The question here: at what strain along [001] under uniaxial stress does the transverse strain of BaAl4 (I4/mmm) reach -0.313 %, within 0.040 %? We answer it with r2SCAN calculations in GPAW. Keep in mind that the runs are limited to -1.5, -0.75, +0.75 and +1.5 %.

A first run at +1.5 % comes out at -0.399 %.

So far the result is too low. We know that a crystal that is stretched in one direction usually shrinks across it. That points us to +0.75 %, and this run gives -0.201 %.

No setting works here. The settings +0.75 % and +1.5 % are neighbours, and the target -0.313 % falls between their results without either being close enough. The best we can do is +1.5 %, at -0.399 %. Interpolating linearly, the target would be hit at about +1.17 %.